## Searching crystals of four elements for a target density

Which of 11 crystals of four elements has a density of 6.999 g/cm³, within 0.300 g/cm³? The density is calculated with PBEsol in VASP for one candidate at a time.

The following table gives the known mean atomic mass of every candidate.

```
candidate,mean atomic mass (u)
BaHfAg2O4 (C2/m),74
Mg3Zn3Se2S4 (R3),46
AlGa3Bi2As2 (Cm),100
HfTaCN (Pmm2),96
Pt3Te3SeS2 (R3),123
Zn6Te2SeS3 (P3m1),69
AlW2Mo2S8 (Imm2),65
YSc8AlN10 (Cmmm),31
Ti4TaW3C4 (Cm),81
CrInCuRu (P4mm),83
Na3PSe2S2 (Cc),40
```

Earlier results for crystals of four elements show that those with a higher mean atomic mass mostly have a higher density. This guides the choice of candidates.

Starting with Ti4TaW3C4, the density is found to be 10.699 g/cm³. Too high a value calls for a lower mean atomic mass, so Mg3Zn3Se2S4 (46 u) follows. It gives 3.499 g/cm³. From a linear estimate, the target corresponds to a mean atomic mass of about 63 u. The search continues with AlW2Mo2S8, whose mean atomic mass of 65 u is nearest, and obtains 6.201 g/cm³. A straight line through the previous two results reaches the target at a mean atomic mass of about 71 u. Calculating Zn6Te2SeS3, the closest remaining candidate at 69 u, gives 5.045 g/cm³. Against the rule of thumb, the result for Zn6Te2SeS3 lies further from the target. The mean atomic mass alone does not determine the outcome, so the search proceeds. Because the result is too low, BaHfAg2O4 is calculated next. Its mean atomic mass of 74 u is higher, and it yields 7.030 g/cm³. This is the crystal that was looked for, and the search ends.